For ZnS (P6_3mc), the shear strain between [1-100] and [11-20] is sought at which the mean nearest-neighbour distance equals 2.3353 Å, with a tolerance of 0.0007 Å. The values are obtained from calculations with Stillinger-Weber in LAMMPS 22 Jul 2025. Results can be obtained at 0, +2.25, +4.5 and +6.75 %, and at no other settings.

A first calculation is carried out at 0 % and returns 2.3408 Å. The search began at the edge of the range of settings, where the computed value proved too high. All remaining candidates lie on a single side, and among them +2.25 % is examined next, with a result of 2.3354 Å. This agrees with the target within the tolerance, so no further calculation is required.